The question was at which biaxial strain in the (001) plane the density of La3InN (Pm-3m) reached 6.52 g/cm³, within 0.02 g/cm³. We answered it with PET-OMat-S calculations in UPET. Runs were possible only at 0, +1.5, +3 and +4.5 %.

We started at +4.5 %. The result was 6.25 g/cm³. The current value was too low. The next step followed from the fact that stretching a crystal usually lowers its density. We chose +3 %. It gave 6.39 g/cm³. Fitting a straight line to the last two points gave about +1.6 %. At +1.5 %, the nearest available setting, the value was 6.52 g/cm³. That fell within the tolerance. No further run was needed.